### Finding the pressure that gives TiRu (CsCl type) a chosen density

Which pressure gives TiRu (CsCl type) a density of 8.81 g/cm³, within 0.02 g/cm³? We answer this with PBEsol calculations in SIESTA 5.4.2. The answer has to come from a fixed set of settings, because runs are possible only at 0, 3, 6 and 9 GPa.

We start with 0 GPa and obtain 8.70 g/cm³. So far the result is too low. We know that pressure raises the density. This points us to 6 GPa, and the run there gives 8.91 g/cm³. If we draw a straight line through the last two results, it hits the target near 3.1 GPa. At 3 GPa, the nearest setting, we obtain 8.81 g/cm³. This is within the tolerance, so the search stops here.